Adjusting the biaxial strain in the (0001) plane to reach a target band gap in Cu3BiS3 (R-3)

At which biaxial strain in the (0001) plane does the band gap of Cu3BiS3 (R-3) come to 0.79 eV, within 0.01 eV? This is found out here by a series of calculations with PBE+D3, carried out in Quantum ESPRESSO 7.5. The crystal structures used here had been relaxed beforehand with a different method, PBEsol. It should be kept in mind that runs are possible at -1.6, -0.8, 0, +0.8 and +1.6 % and at no other settings.

A value of 0.58 eV is found in the first run, which is made at +0.8 %.

This value is too low. From a single run it cannot be told in which direction to go, so a second run is made at +1.6 %. It gives 0.50 eV.

By a linear estimate through the last two points, about -1.30 % would be needed. The run is therefore made at -1.6 %, the nearest available setting, and gives 0.79 eV.

The difference from the target, 0.79 eV, is now within the tolerance, so the search can be ended.